At which biaxial strain in the (110) plane does the mean nearest-neighbour distance of Hf2SiGeO8 (I-4) come to 1.7928 Å, within 0.0008 Å? The search answers this with MACE-MPA-0 calculations in MACE 0.3.16. Calculations are available only at -3, -1.5, 0, +1.5 and +3 %.

The starting point is 0 %. There the value is 1.8005 Å. A result that is too high calls for a change of setting. The change is chosen because stretching a crystal usually moves its atoms apart. -1.5 % is taken next. It yields 1.7923 Å.

The tolerance is met. The search took two runs in total. Interpolation between the runs puts exactly 1.7928 Å at about -1.41 %.